# The search for a given transverse speed of sound among crystals of three elements

Calculations with MACE-MPA-0+D3(BJ) in MACE are used to find, among 15 crystals of three elements, a crystal with a transverse speed of sound of 0.948 km/s, within 0.200 km/s. The candidates are treated one at a time.

For each candidate, the mean nearest-neighbour distance has been determined in previous calculations, as summarised in the table below.

| candidate | mean nearest-neighbour distance (Å) |
|---|---|
| ScAlO3 (P6_3/mmc) | 1.916 |
| ZnSnO3 (P2/c) | 2.017 |
| Al2AsP (R3m) | 2.381 |
| ScAlO3 (R-3) | 1.921 |
| GaAlP2 (P-4m2) | 2.359 |
| InPO4 (I4_1/amd) | 1.664 |
| Y2InN3 (C2/m) | 2.393 |
| GaAlSb2 (Pmn2_1) | 2.650 |
| Mg2SnTe3 (Immm) | 2.953 |
| LiNbO3 (R3c) | 1.934 |
| ZrSnS4 (Imma) | 2.569 |
| LuScO3 (R32) | 2.118 |
| Cs2PtI6 (Fm-3m) | 3.005 |
| ScTiO3 (Pmn2_1) | 2.075 |
| Cs2GeI6 (Fm-3m) | 3.074 |

For crystals of three elements, previous results suggest that the mean nearest-neighbour distance and the transverse speed of sound tend to move in opposite directions: those with a larger mean nearest-neighbour distance mostly have a lower transverse speed of sound. This serves as a guide in the present search.

As the first candidate, Al2AsP is calculated, yielding a transverse speed of sound of 3.503 km/s. This value is too high, so a crystal with a larger mean nearest-neighbour distance is considered next: Cs2GeI6, whose mean nearest-neighbour distance is 3.074 Å. It gives 0.867 km/s. The result matches the target of 0.948 km/s within the tolerance, so this crystal is identified as the one sought.